A target effective hole mass in crystals of space group P1

So we have 13 crystals of space group P1 to pick from. Target effective hole mass: 1.1 mₑ, tolerance 0.1 mₑ. Calculations are r2SCAN in VASP, one crystal at a time.

Earlier calculations gave the band gap for every candidate. The table lists them.

| candidate | band gap (eV) |
|---|---|
| Cd4Si3GeN8 | 1.84 |
| Ga4Te5Se | 1.13 |
| AlGaInSb3 | 0.73 |
| Rb4B4Se5S7 | 2.26 |
| MgZnCd2Se4 | 1.56 |
| ZrZnCu2Se3S | 1.09 |
| La3Y3TaNbO14 | 3.64 |
| Ga2In4As3P3 | 0.66 |
| Cd12TeSeS10 | 1.22 |
| Si14Ge4SnC | 0.54 |
| Cd4HgTe4Se | 0.74 |
| Al4In2WO12 | 3.22 |
| Al3Ga2InSb6 | 0.86 |

In crystals of space group P1, earlier results link the two. A larger band gap mostly means a larger effective hole mass. We let that steer the choice.

We start with Al3Ga2InSb6. Its effective hole mass comes out at 0.2 mₑ. Too low. So next we want a larger band gap. That's Rb4B4Se5S7, at 2.26 eV. It gives 1.3 mₑ. Draw a straight line through the last two results. Target at a band gap of about 2.01 eV. So we take Cd4Si3GeN8, whose band gap is 1.84 eV. That gives 1.1 mₑ. Good. This is the crystal we wanted.